Finding the shear strain between [001] and [110] that gives Ba2ZrTiO6 (P4/mmm) a chosen minimum direct gap

The shear strain between [001] and [110] is varied until the minimum direct gap of Ba2ZrTiO6 (P4/mmm) comes to 2.232 eV, within 0.005 eV. The runs use PBE in VASP. The available settings are 0, +1.5, +3 and +4.5 %, and no others can be run.

The first setting is 0 %, and it gives 2.284 eV. An end setting was tried first, and the value it gave lies above the target. The remaining candidates are therefore all on one side. +1.5 % is next and yields 2.263 eV. The target is still ahead in the same direction. The next run is at +3 %. It gives 2.232 eV. This result is close enough to the target, so no further run is needed.